## Matching a wanted minimum direct gap for PbTiO3 (P4mm) by adjusting the strain along [001] under uniaxial stress

Question: at which strain along [001] under uniaxial stress does the minimum direct gap of PbTiO3 (P4mm) reach 2.047 eV, within 0.020 eV? We answer it with calculations using PBE in Quantum ESPRESSO 7.5. Before these calculations, the structures had been relaxed with PBEsol. The available settings are -3.6, -2.4, -1.2 and 0 %. There are no runs at any other setting.

Starting point: 0 %, which gives 2.248 eV. Too high at an extreme setting means the search can only move one way. The next run uses -1.2 % and returns 2.141 eV. Draw a straight line through the last two points: it hits the target near -2.3 %. We take -2.4 %, the closest setting, and get 2.034 eV. That is close enough to 2.047 eV, within the tolerance, so the search ends after three runs.